## Finding the biaxial strain in the (100) plane at which Mo4SeS7 (Cm) reaches a target band gap

To locate the biaxial strain in the (100) plane at which Mo4SeS7 (Cm) attains a band gap of 0.77 eV within 0.02 eV, we performed r2SCAN+D3(BJ) calculations in VASP at several settings. Within the present set of calculations, the setting can take only the values -1.6, -0.8, 0, +0.8 and +1.6 %, and values in between are not accessible.

The first run, at 0 %, gives 0.94 eV. Because the value is too high and the direction of the change is not yet known, a second calculation is carried out at +1.6 %, giving 0.62 eV. From a straight line through the last two points, the target should lie at about +0.85 %. The closest setting that can be used is +0.8 %, which yields 0.77 eV. That is close enough to the target, so the search stops at this point, having taken three runs.